Search over biaxial strain in its plane for a target electron affinity in BN (single layer)

The aim is to find the biaxial strain in its plane at which the electron affinity of BN (single layer) reaches 1.350 eV, within 0.010 eV. This is determined by calculations with PBEsol in VASP. Only the settings -0.75, 0, +0.75 and +1.5 % can be used for the runs.

The first run, at 0 %, gave 1.258 eV. As the result lies below the target and the trend is not yet known, a second point was calculated at -0.75 %, with the result 1.170 eV. From a straight line through the last two points, the target is expected at approximately +0.78 %, so the nearest available setting, +0.75 %, was used next, giving 1.344 eV. At +0.75 %, the result of 1.344 eV satisfies the target of 1.350 eV. In total, three runs were needed.